Among 9 crystals that contain fluorine, one is sought whose electronic permittivity equals 5.473 within 0.100. Each candidate is calculated in turn with PBE in VASP. The atomic positions and cell shapes were optimized in advance with another method, PBEsol. For each candidate, the band gap has already been calculated. These values are given in the table that follows.

\begin{tabular}{lrr}
\hline
candidate & structure & band gap (eV) \\
\hline
BeF2 & P3\_121 & 8.4 \\
PbClF & P4/nmm & 3.5 \\
KMgF3 & cubic perovskite & 7.3 \\
BaSrF4 & P4/nmm & 6.8 \\
CaF2 & fluorite & 7.4 \\
SrZnNF & P4/nmm & 1.4 \\
CdF2 & P3\_121 & 2.3 \\
Sr2CaF6 & Immm & 7.1 \\
SrCaF4 & P4/nmm & 7.1 \\
\hline
\end{tabular}

For crystals that contain fluorine, earlier results show a general trend: where the band gap is larger, the electronic permittivity is mostly lower. This trend guides the choice.

For the first candidate, Sr2CaF6, the calculated electronic permittivity is 2.265. Since the result is below the target, a crystal with a smaller band gap is chosen next. This is SrZnNF, whose band gap is 1.4 eV, and its result is 5.452. This crystal meets the target of 5.473 within the tolerance, and the search ends after two runs.